To find the biaxial strain in the (0001) plane at which the density of MoSeS (P-6m2) comes to 6.22 g/cm³ within 0.02 g/cm³, we ran MACE-MPA-0+D3(BJ) calculations in MACE 0.3.16. Only the settings -2, -1, 0, +1 and +2 % were available for the runs.

The search began at 0 %. The result was 6.04 g/cm³.

Because stretching a crystal usually lowers its density and the last result was too low, the next setting followed directly: -1 %. Its run gave 6.13 g/cm³.

Drawing a straight line through the last two results put the target near -2.0 %. The closest setting we could use was -2 %. It gave 6.23 g/cm³.

With that, the target was met and the search was closed.

The following table lists the runs in the order in which they were done.

```json
[
  {"strain (%)": 0, "density (g/cm³)": 6.04},
  {"strain (%)": -1, "density (g/cm³)": 6.13},
  {"strain (%)": -2, "density (g/cm³)": 6.23}
]
```